The task is to find the strain along [0001] under uniaxial stress at which InP (wurtzite) has a density of 4.65 g/cm³, within 0.01 g/cm³, using r2SCAN in VASP 6.6.1. Calculations are available only at the following settings: -1, 0, +1 and +2 %.

Starting at 0 %, the value comes out as 4.70 g/cm³. Because stretching a crystal usually lowers its density and the value so far is too high, +1 % is the setting to try next. It gives 4.68 g/cm³. A straight line through the last two runs reaches the target at about +2.5 %. The nearest available setting, +2 %, gives 4.65 g/cm³. This is within the tolerance, which ends the search after three runs.